The share of Cd replaced by Zn at which Cd3Se2S (R3) reaches a target band gap

We want to find the share of Cd replaced by Zn at which the band gap of Cd3Se2S (R3) reaches 2.09 eV, within 0.05 eV. We answer this with calculations using r2SCAN in GPAW 26.7.0. The runs are limited to 0, 16.7, 66.7, 83.3 and 100 %.

The first result, at 16.7 %, is 1.32 eV. The result is too low. One run is not enough to show the direction. So we also run at 83.3 %, which gives 1.76 eV. The last step helped, but it was too small. The next run is at 100 %, further on. It gives 2.08 eV. This is within the tolerance of the target, so the search ends.